Finding the right pressure for a chosen longitudinal speed of sound in Au (fcc)

The aim is to find the pressure that gives Au (fcc) a longitudinal speed of sound of 3.568 km/s, within 0.020 km/s. This is worked out with a series of calculations using PBEsol in Quantum ESPRESSO 7.5. The possible settings are 0, 3, 6 and 12 GPa. Runs at other values are not an option.

We start at 0 GPa and get 3.297 km/s. The opening run sat at one end of the range of settings, and its value was too low. With only one direction left to explore, we move to 6 GPa, which produces 3.555 km/s. With this result inside the tolerance, the search is complete after two runs.